**Finding the biaxial strain in the (001) plane that gives YZn (CsCl type) a chosen strain normal to the plane**

This search looks for the biaxial strain in the (001) plane that gives YZn (CsCl type) a strain normal to the plane of 1.92 %. The tolerance is 0.20 %. Each run uses AM05 in Quantum ESPRESSO. Settings are fixed in advance. They are -2, -1, +1 and +2 %, and runs are possible at these only.

At -1 %, the first calculation gives 0.86 %.

The value so far is too low. It is known that a crystal that is stretched in a plane usually gets thinner across it. The next setting is therefore -2 %. It gives 1.95 %. That is close enough to 1.92 %. No further runs are needed.